The task is to find, among 12 crystals of space group I-42d, one with a volume per atom of 24.0 Å³ within 1.0 Å³. Each candidate is calculated in turn with r2SCAN in the unnamed plane-wave code.

The mean atomic mass of each candidate is already known:

```
candidate  mean atomic mass (u)
InAgS2                    71.70
HfGe2N4                   54.25
LiInTe2                   94.24
CdPbP2                    95.39
MgSiSb2                   73.98
ZnCN2                     26.35
MgHgSe2                   95.71
CdSnAs2                   95.24
Ge2SnN4                   45.71
Lu2SnTe                  149.06
CuPN2                     30.63
In2SnTe                  118.99
```

To choose the next candidate, use the trend seen earlier for crystals of space group I-42d: those with a higher mean atomic mass mostly have a larger volume per atom. For Ge2SnN4, the first candidate, the calculation gives 12.4 Å³. That is too low, so a crystal with a higher mean atomic mass comes next: LiInTe2, with a mean atomic mass of 94.24 u. It gives 33.4 Å³. The straight line through the last two points meets the target at a mean atomic mass near 72.52 u. The candidate closest to this is InAgS2 (71.70 u): 24.6 Å³. That matches the target of 24.0 Å³, and the search stops after three runs.